Steering the maximum zone-centre phonon frequency without LO shift of GaAlN2 (P-4m2) with the biaxial strain in the (001) plane

At what biaxial strain in the (001) plane does the maximum zone-centre phonon frequency without LO shift of GaAlN2 (P-4m2) reach 649.0 cm⁻¹, within 3.0 cm⁻¹? Calculations with PBE in Quantum ESPRESSO answer the question. The calculations could be run only at -2, -1, 0, +1 and +2 %.

A first run at 0 % returns 673.0 cm⁻¹. The result lies above the target. A second run, at +1 %, is needed to find the direction. It yields 659.9 cm⁻¹. The last two runs define a straight line. It hits the target at roughly +1.8 %. At +2 %, the nearest setting, the value is 647.0 cm⁻¹. This meets the target closely enough, and the search ends.